We calculate the effective electron mass of 9 crystals that contain tin with r2SCAN+D3(BJ) in VASP, one candidate at a time, until one comes within 0.01 mₑ of 0.33 mₑ. The structures used here were relaxed beforehand with PBEsol.

The table below lists the band gap of each candidate, taken from earlier calculations.

| candidate | structure | band gap (eV) |
|---|---|---|
| SiSnC2O8 | Imm2 | 2.98 |
| SiGeSnCO8 | Imm2 | 2.67 |
| Cs2SnPbCl6 | P4/mmm | 1.38 |
| Si2GeSnO8 | Immm | 3.23 |
| Sn2CO6 | C222 | 2.26 |
| Sn3PbO8 | Cmmm | 0.72 |
| SiGe2SnO8 | Imm2 | 2.50 |
| SiGeSn2O8 | Cmm2 | 2.15 |
| Li4SnO4 | Cmcm | 3.32 |

Previous results for crystals that contain tin show effective electron mass mostly increasing with band gap, so the candidates are chosen with that in mind. For Sn3PbO8, the first candidate, we get 0.17 mₑ. That is too low, so we move to a crystal with a larger band gap: SiGeSn2O8, at 2.15 eV. It gives 0.26 mₑ. The last two results, joined by a straight line, point to a band gap near 3.26 eV. Running Si2GeSnO8, whose band gap of 3.23 eV is the nearest among those left, gives 0.33 mₑ. This is the crystal we were looking for, and the search ends here.